Which of the crystals of space group P-6m2 that contain fluorine has the wanted maximum zone-centre phonon frequency without LO shift

Among 9 crystals of space group P-6m2 that contain fluorine, the question is which has a maximum zone-centre phonon frequency without LO shift of 324.71 cm⁻¹, within 10.00 cm⁻¹. To answer it, candidates are calculated in turn with PET-MAD-S 1.6 in UPET.

The table below lists the bulk modulus of each candidate, taken from earlier calculations.

| candidate | bulk modulus (GPa) |
|---|---|
| ScZn2S3F | 109.55 |
| Mg2MoN2F | 165.21 |
| Mg2MoAs2F | 75.66 |
| Mg2MoP2F | 88.43 |
| ScZn2Te3F | 68.50 |
| ZnCdPF | 74.17 |
| HfGaN2F | 186.75 |
| LaMg2Te3F | 56.26 |
| ScZn2Se3F | 90.08 |

Within crystals of space group P-6m2 that contain fluorine, the maximum zone-centre phonon frequency without LO shift has mostly been higher where the bulk modulus is higher, according to earlier results. This rule, limited to crystals of space group P-6m2 that contain fluorine, steers the choice of candidates. First calculated is ScZn2S3F, and the result is 419.85 cm⁻¹. The value is too high. A lower bulk modulus should help, so ScZn2Se3F (90.08 GPa) is next. Its result is 330.86 cm⁻¹. With this result the search is complete, and this is the crystal that was looked for.